The aim is to find the biaxial strain in the (10-10) plane at which ZnS (P6_3mc) has a minimum direct gap of 2.000 eV, within 0.010 eV. Method: PBEsol in GPAW. Runs are possible only at the following settings: -2, -1, 0, +1 and +2 %.

First run: 0 %, result 2.109 eV. That is too high, and one run does not show which way to go. A second run at +1 % gives 1.995 eV.

The result lies within the tolerance, so no further run is needed. Between the runs, the target of 2.000 eV lies at about +0.96 %.